We seek, among 9 crystals that contain fluorine, a crystal whose volume per atom equals 13.022 Å³ to within 0.300 Å³, calculating the volume per atom of each candidate in turn with VASP 6.6.1 using HSE06.

The mean atomic mass of every candidate is already known and is listed in the following table.

| candidate | structure | mean atomic mass (u) |
|---|---|---|
| LiF | rock salt | 13.0 |
| KF | rock salt | 29.0 |
| CdF2 | fluorite | 50.1 |
| GaF | zinc blende | 44.4 |
| ScF3 | ReO3 type | 25.5 |
| Li2ClF | P4/mmm | 17.1 |
| TaF3 | ReO3 type | 59.5 |
| GaF | CsCl type | 44.4 |
| NaF | rock salt | 21.0 |

Among crystals that contain fluorine, earlier results indicate that a higher mean atomic mass mostly goes together with a larger volume per atom, which served as a guide in selecting the next candidate.

The first calculation, for KF, returns 19.455 Å³. The value lies above the target, which points to a candidate whose mean atomic mass is lower. For Li2ClF, with 17.1 u, the result is 12.857 Å³. As this result meets the target within the tolerance, this crystal is the one being looked for, and the search was complete after two runs.